Setting the minimum direct gap of Si3GeO8 (Immm) by way of the biaxial strain in the (010) plane

The target for Si3GeO8 (Immm) is a minimum direct gap of 5.4 eV, within 0.1 eV. The setting to find is the biaxial strain in the (010) plane, and HSE06@PBE calculations in GPAW 26.7.0 are used for it. All structures had been relaxed with PBEsol before these calculations. The choice is limited to -1.5, 0, +1.5 and +3 %. Settings in between can't be run.

At +3 %, the result is 4.9 eV.

We started at the end of the range, and the result came out too low. That leaves settings on one side only. Next is +1.5 %, which gives 5.4 eV. Close enough to the target of 5.4 eV. The search ends after two runs.